The aim of this search is to find the pressure at which the lattice parameter c of Zn3SnTe4 (P4/mmm) reaches 11.68 Å, within 0.01 Å. Each run is a PBE calculation in VASP 6.6.1. Calculations are possible at 0, 1, 2 and 4 GPa. Settings in between these values are not covered.

A first run is made at 0 GPa. It gives 11.75 Å. Because pressure usually shortens the lattice parameters, and the value so far is too high, the workflow moves to 1 GPa. This run gives 11.68 Å. This result is within the tolerance, so the search ends here.